Finding the share of In replaced by Ru that gives In3AsP2 (Cm) the desired lattice parameter c

The aim here is to find the share of In replaced by Ru at which the lattice parameter c of In3AsP2 (Cm) reaches 10.0535 Å within 0.0100 Å, using r2SCAN calculations in VASP. Runs are available at 0, 5.56, 8.33 and 16.67 % and at no other settings, which means the setting in question can only be one of these.

The first run, at 8.33 %, gives 9.9247 Å. This is too low, and since one run alone does not show which way to go, a second run is made at 16.67 %, giving 9.7712 Å. From a straight line through the last two runs, the target should be reached at about 1.3 %. The next run is therefore made at 0 %, the nearest setting available, and gives 10.0599 Å. That is close enough to 10.0535 Å to fall within the tolerance, and no further runs were needed.